Candidates are drawn from 11 crystals of space group I-4, and for each in turn the minimum direct gap is calculated with LDA in Quantum ESPRESSO. The aim is a value of 7.0 eV, within 0.2 eV. All structures used here had first been relaxed with r2SCAN.

The mean atomic mass of each candidate is already known and is listed below.

| candidate | mean atomic mass (u) |
|---|---|
| LiPbBO4 | 41 |
| KLaZrTiO6 | 41 |
| YAlGa2N4 | 39 |
| Al2CdSe4 | 69 |
| LiSiBO4 | 16 |
| Hg2GeSe4 | 113 |
| LiGeBO4 | 22 |
| AlGaCu2S4 | 44 |
| AlGaAg2S4 | 55 |
| AlGaAu2S4 | 77 |
| AlGaAg2Se4 | 79 |

Among crystals of space group I-4, a higher mean atomic mass has mostly gone with a smaller minimum direct gap in earlier results, and the choice is guided by this. Starting with AlGaAg2Se4, one obtains 0.6 eV. The value lies below the target, so LiSiBO4, whose mean atomic mass of 16 u is lower, is calculated next, giving 7.0 eV. With the target of 7.0 eV met within the tolerance, the search ends here, after two runs, with this crystal.